Aim: find the share of Al replaced by In at which AlN (wurtzite) has a lattice parameter c of 5.1959 Å (tolerance 0.0400 Å). Method: PBEsol, run in the unnamed plane-wave code. Calculations are limited to the settings 0, 25, 50, 75 and 100 %.

At 0 % the result is 4.9836 Å. A value below the target at the end of the range leaves only one direction open. The run with 50 % comes next and gives 5.3657 Å. The last two runs, joined by a straight line, meet the target at roughly 28 %. Using 25 %, the nearest available, gives 5.2072 Å. Inside the tolerance, so search finished. Total: three runs.